Finding the biaxial strain in the (001) plane that gives Co9S8 (Fm-3m) a chosen mean nearest-neighbour distance

Task: find the biaxial strain in the (001) plane that brings the mean nearest-neighbour distance of Co9S8 (Fm-3m) to 2.1208 Å. The result may deviate by 0.0020 Å. We compute with PBEsol in VASP. We can run the calculation at -2, -1, 0, +1 and +2 %, and at no other setting.

We start at -2 %. The result is 2.0953 Å.

The value so far is too low. We know that stretching a crystal usually moves its atoms apart. The next setting is therefore -1 %. It gives 2.1045 Å.

From the last two runs, a straight line gives about +0.8 %. We take +1 %, the nearest setting. It returns 2.1200 Å.

The target of 2.1208 Å is met within the tolerance. The search stops here.

The runs are summarized in the following table. They appear in the order in which they were carried out.

| strain (%) | mean nearest-neighbour distance (Å) |
|---|---|
| -2 | 2.0953 |
| -1 | 2.1045 |
| 1 | 2.1200 |